### Tuning the density of Ga3InSe3S (P3m1) by varying the biaxial strain in the (0001) plane

The task is to find the biaxial strain in the (0001) plane at which Ga3InSe3S (P3m1) has a density of 4.880 g/cm³, within 0.010 g/cm³. For this, calculations are made with PBE+D3(BJ) in GPAW 26.7.0. Calculations can be run only at the following settings: -1.6, -0.8, 0, +0.8 and +1.6 %.

At 0 %, the first run gives 4.961 g/cm³. So far the result is too high. It is known that stretching a crystal usually lowers its density. Accordingly, +1.6 % is tried next, and 4.859 g/cm³ is obtained. At 0 % and +1.6 %, one result is above the target and the other below it. A run at +0.8 %, between the two, gives 4.908 g/cm³. For the target of 4.880 g/cm³, the two neighbouring settings +0.8 % and +1.6 % bracket the value, but each misses it by more than the tolerance. The closest result is therefore taken: 4.859 g/cm³, obtained with +1.6 %. A linear estimate places the target at about +1.26 %.

The table below summarises the runs described above, listed in the order in which they were performed.

\begin{tabular}{lr}
\hline
strain (\%) & density (g/cm³) \\
\hline
0 & 4.961 \\
1.6 & 4.859 \\
0.8 & 4.908 \\
\hline
\end{tabular}